### Selection of a crystal with a target formation energy from crystals of space group I4/mmm

A formation energy of -0.76 eV/atom, within 0.10 eV/atom, is the target of this search among 15 crystals of space group I4/mmm. For each candidate, the formation energy is obtained from a separate PBE calculation in Quantum ESPRESSO. The following table lists the mean nearest-neighbour distance of every candidate, as known from earlier calculations.

| candidate | mean nearest-neighbour distance (Å) |
|---|---|
| W4Mo | 2.750 |
| Ba2HfO4 | 2.257 |
| Mg5Zn2O7 | 2.127 |
| K2NiF4 | 2.208 |
| MgHg2 | 2.981 |
| YAl8Ni4 | 2.581 |
| Co2PtSi6 | 2.336 |
| Hf4NbN5 | 2.238 |
| YNi2P2C | 2.039 |
| ZnCd4O5 | 2.255 |
| LaPd2As2 | 2.713 |
| CdCu2 | 2.591 |
| CoPt2Si6 | 2.415 |
| LaNi2Si2 | 2.519 |
| VW4Si10 | 2.584 |

For crystals of space group I4/mmm, it is known from earlier results that a larger mean nearest-neighbour distance is mostly accompanied by a higher formation energy. This trend is used to select the next candidate.

For W4Mo, the first candidate, the calculated formation energy is 0.00 eV/atom. This result is above the target, so a crystal with a smaller mean nearest-neighbour distance is taken next: LaNi2Si2, whose mean nearest-neighbour distance is 2.519 Å. It gives -0.77 eV/atom. The target is thereby met within the tolerance, and this crystal is taken as the one looked for.